The question addressed here is which of 9 crystals of space group P4/m that contain oxygen has an effective electron mass of 0.658 mₑ, within 0.010 mₑ. The effective electron mass is calculated for one candidate at a time with r2SCAN in VASP. The atomic positions and cell shapes were taken from earlier relaxations carried out with PBEsol.

The table below lists the band gap of every candidate, taken from earlier calculations.

| candidate | band gap (eV) |
|---|---|
| Sr2ZrHfO6 | 4.02 |
| Sr2HfTiO6 | 2.91 |
| Li2WGeO6 | 2.08 |
| Li2WPbO6 | 0.49 |
| Sr2HfSnO6 | 4.25 |
| Li2TaNbO6 | 2.48 |
| Sr2HfPbO6 | 2.03 |
| Sr4ZrHf3O12 | 4.57 |
| Li2TiWO6 | 1.86 |

For crystals of space group P4/m that contain oxygen, the band gap and the effective electron mass have been found to rise together in most cases, which informs the selection of the next candidate. The search begins with Sr2HfPbO6, for which the calculation gives 0.355 mₑ. Since the value falls short of the target, the search turns to a crystal with a larger band gap, namely Sr4ZrHf3O12 (4.57 eV). The result is 0.658 mₑ. With this value the search is complete, as this crystal meets the requirement.